From a set of 12 crystals of space group I4/mmm, a crystal with a bulk modulus of 72.75 GPa (tolerance 5.00 GPa) is sought. The calculations are carried out with MACE-MPA-0 in MACE, for one candidate at a time.

The following table lists the volume per atom of the candidates, taken from previous calculations.

```
candidate    volume per atom (Å³)
BaCaPd4As4                  20.75
PrPd2Sb2                    23.00
Ti4CdP4S                    19.28
Zn2Ni5Cu                    11.60
Al2CoNi2                    11.59
CsTi2P2                     25.97
BaBe2As2                    20.38
La2PO2                      20.16
Ca5S4O                      21.75
Fe12Pt2SiGe                 12.40
NbAl5Pt2                    15.20
TiTaGe                      17.31
```

For crystals of space group I4/mmm, previous results show a tendency for the bulk modulus to be lower where the volume per atom is larger. This is used to guide the search. NbAl5Pt2 is taken as the starting candidate, and its bulk modulus is found to be 140.69 GPa. That is too high, so the next candidate has a larger volume per atom: Ca5S4O, at 21.75 Å³. It gives 56.89 GPa. A linear estimate from the two most recent results places the target near a volume per atom of 20.51 Å³. The closest remaining candidate is BaBe2As2 (20.38 Å³), which yields 70.67 GPa. With this result inside the tolerance, the crystal sought has been found after three runs.